For GeTe (R3m), I searched for the pressure that brings the minimum direct gap to 0.551 eV ± 0.010 eV. All runs used SCAN in VASP 6.6.1. The available settings are limited to 0, 0.5, 1 and 2 GPa, and I have no runs at any other value.

At 0.5 GPa, the first result was 0.492 eV.

With the value too low and only one run done, I chose 2 GPa as a probe. It gave 0.330 eV.

From a straight line through the last two runs I expected the target near −0.05 GPa. The run at 0 GPa, the nearest setting, gave 0.554 eV.

The result lies within the tolerance of the target, so no further runs are needed.